# Selecting from crystals that contain silicon on the basis of band gap

Among 15 crystals that contain silicon, we seek one with a band gap of 4.9 eV to within 0.2 eV, calculating the band gap with LDA in ABINIT 10.8.3 for one candidate at a time. The geometries used here were obtained from earlier relaxations with PBE. For each candidate, the mean atomic mass is available in advance and is shown below.

| candidate | mean atomic mass (u) |
|---|---|
| HfSiO4 (P-4m2) | 45.1 |
| Pt2Si3 (P6_3/mmc) | 94.9 |
| WSiC2 (P6_3mc) | 59.0 |
| InAgSi2O6 (I-42m) | 37.5 |
| SiSn7 (P3m1) | 107.4 |
| SiGeO4 (F-43m) | 27.5 |
| HfSiO4 (I4_1/amd) | 45.1 |
| Ti3Pt3SiGe2 (C222) | 100.2 |
| SiGe7 (P-43m) | 67.1 |
| TaSi5C6 (P31m) | 32.8 |
| Si2N2O (Cmc2_1) | 20.0 |
| Si3N4 (I-43d) | 20.0 |
| ZrSiO4 (Cmmm) | 30.6 |
| SiO2 (P6_222) | 20.0 |
| TiSiO4 (Fmmm) | 23.3 |

The choice of candidates is guided by the observation, from earlier results for crystals that contain silicon, that a higher mean atomic mass tends to coincide with a smaller band gap.

The initial calculation, for InAgSi2O6, returns a band gap of 0.2 eV. The result is below the target, so Si2N2O, with a lower mean atomic mass of 20.0 u, is calculated next and gives 4.8 eV. Agreement with 4.9 eV is achieved within the tolerance, identifying this crystal as the one sought.